# Search over share of Si replaced by Ge for a target density in SiO2 (P6_322)

This search fixes the share of Si replaced by Ge for which SiO2 (P6_322) reaches a density of 2.68 g/cm³, give or take 0.06 g/cm³. Calculations: PBE, the unnamed code. We can run the calculations only at 0, 25, 50, 75 and 100 %.

First run at 100 %: 3.18 g/cm³.

Since the first run already uses an extreme setting and its value is too high, the search can only move one way. 50 % is next and gives 2.68 g/cm³.

The result falls within the tolerance, and the search ends.